The question here is which pressure brings the minimum optical phonon frequency of SiO2 (rutile) to 215.16 cm⁻¹, within 0.70 cm⁻¹. We answer it with PBE calculations in Quantum ESPRESSO 7.5. Only 0, 3, 6, 9 and 12 GPa are available as settings for the runs.

The first run, at 0 GPa, gives 221.60 cm⁻¹.

The opening run sat at one end of the range of settings, and its value was too high. With only one direction left to explore, we move to 6 GPa, which produces 215.45 cm⁻¹.

This is close enough to the target of 215.16 cm⁻¹, and the search stops.